Finding the biaxial strain in the (10-10) plane that gives GeI3 (R-3) a chosen density

At which biaxial strain in the (10-10) plane does the density of GeI3 (R-3) come to 3.93 g/cm³, within 0.02 g/cm³? I answered this with calculations using HSE06+D3 in VASP. Only -3, -1.5, 0, +1.5 and +3 % can be used as settings.

At 0 %, the first calculation yields 4.04 g/cm³.

At this point the result was too high. It is known that stretching a crystal usually lowers its density, so the next run used +3 % and gave 3.84 g/cm³.

A straight line through the last two runs reaches the target at about +1.6 %. The nearest available setting is +1.5 %, which gives 3.94 g/cm³.

This falls within the tolerance, which ends the search after three runs.